This search targets a mean nearest-neighbour distance of 2.84 Å, within 0.01 Å, for MgAg (CsCl type). The variable is the pressure, and PBE+D3 calculations in CP2K 2026.2 supply each value. Only the settings 0, 4, 8, 12 and 16 GPa enter the calculations, so the answer must come from among them.

Starting at 0 GPa, we find 2.90 Å. The value so far is too high. Since pressure usually brings the atoms closer together, the search moves to 4 GPa, which gives 2.84 Å. The value now falls within the tolerance, which ends the search after two runs.